We search for the pressure that sets the c-axis Drude plasma energy of LaCu2 (P6/mmm) to 4.53 eV within 0.01 eV. Each run uses PBEsol in Quantum ESPRESSO 7.5. Calculations are available only at 0, 1.5, 3, 4.5 and 6 GPa.

We begin with 1.5 GPa, which gives 4.39 eV.

The first value is too low. To learn which way to move, we run at 3 GPa. This gives 4.46 eV.

A linear estimate places the target near 4.5 GPa. The closest available setting is 4.5 GPa. The run gives 4.53 eV.

The target, 4.53 eV, is thus met within the tolerance. In total the search took three runs.